## Tuning the density of ZnGeAs2 (I-42d) by biaxial strain in the (001) plane

Target: density of ZnGeAs2 (I-42d) equal to 5.12 g/cm³, within 0.01 g/cm³. The biaxial strain in the (001) plane needed is found from PBEsol calculations in GPAW 26.7.0. The available settings are limited to 0, +1.5, +3 and +4.5 %.

A first run at 0 % gives 5.33 g/cm³. Because stretching a crystal usually lowers its density, and the value obtained so far is too high, the search was moved to +3 %. This run gave 5.18 g/cm³. By a straight line through the two latest results, the target lies at about +4.2 %. The run at +4.5 %, nearest to it, gives 5.11 g/cm³. This falls within the tolerance, so no further settings were tried.